We search 11 crystals of two elements for one with a formation energy of -2.680 eV/atom to within 0.100 eV/atom. Candidates are calculated one after another using PBE+D3(BJ) in the unnamed plane-wave code. As a guide, the known values of the mean atomic mass are listed below for each candidate.

```
candidate    structure  mean atomic mass (u)
PbTe       zinc blende                   167
IrAl         CsCl type                   110
SnS               Cmcm                    75
CaO          CsCl type                    28
LaF3          P6_3/mmc                    49
LiF        zinc blende                    13
PbSe       zinc blende                   143
Sr2Sb           I4/mmm                    99
CoGe              C2/m                    66
RhAl         CsCl type                    65
NaCl       zinc blende                    29
```

In crystals of two elements, as earlier results show, those with a higher mean atomic mass mostly also have a higher formation energy. The search is directed accordingly. The first candidate is PbTe, with a formation energy of -0.080 eV/atom. The result lies above the target. Moving to a lower mean atomic mass, we calculate SnS (mean atomic mass 75 u) and find -0.514 eV/atom. This is too high, so a crystal with a lower mean atomic mass comes next: LiF, whose mean atomic mass is 13 u. It gives -2.994 eV/atom. A straight line through the last two results puts the target at a mean atomic mass of about 21 u. Of the crystals left, CaO comes nearest, with 28 u, and gives -2.642 eV/atom. No further crystals need to be examined, since this one meets the target within the tolerance.